The goal is the share of P replaced by Sb that brings the heat capacity at 300 K of InP (zinc blende) to 23.57 J/(K·mol of atoms), with a tolerance of 0.08 J/(K·mol of atoms). The runs use PET-OMAD-S in UPET 0.3.1. Our setup supports runs at 0, 25, 50, 75 and 100 % only.

At 75 %, the first calculation yields 23.95 J/(K·mol of atoms). This is too high, and one run does not show which way to move, so the second run goes to 100 %. It gives 24.17 J/(K·mol of atoms). A linear estimate from the last two runs puts the target near 32 %. We run at 25 %, the closest available setting, and obtain 23.21 J/(K·mol of atoms). The last two runs, joined by a straight line, point to roughly 53 %. At 50 %, the nearest available setting, the result is 23.61 J/(K·mol of atoms). The result matches the target of 23.57 J/(K·mol of atoms) within the tolerance, and the search stops after four runs.